Using r2SCAN in VASP, we calculate the effective hole mass of 12 crystals of space group R3m one by one until one comes within 0.02 mₑ of 0.36 mₑ.

From previous calculations, we already know the band gap of every candidate. They are listed below.

| candidate | band gap (eV) |
|---|---|
| In4CdP4S | 0.918 |
| Y2Sc2InN5 | 0.980 |
| Zn4PbTe4Se | 0.597 |
| Al4GaAsP4 | 1.726 |
| RbYBr2Cl2 | 4.568 |
| NaAsNCl | 1.345 |
| AlGa2In2P5 | 1.183 |
| Al4InSb5 | 1.188 |
| GaIn4AsP4 | 0.487 |
| Al4Cd2S7O | 1.383 |
| Al4AsP2N | 0.327 |
| SnSiO3 | 1.131 |

In earlier results for crystals of space group R3m, the crystals with a larger effective hole mass were mostly the ones with a larger band gap, so we use the band gap to guide the search. We start with GaIn4AsP4, which gives 0.17 mₑ. To bring the value up, we choose a crystal with a larger band gap, namely AlGa2In2P5 (1.183 eV). The result is 0.28 mₑ. A linear estimate from the last two results points to a band gap of roughly 1.689 eV. The closest remaining candidate is Al4GaAsP4, at 1.726 eV, which gives 0.35 mₑ. This is close enough to the target of 0.36 mₑ, so the search ends with this crystal after three runs.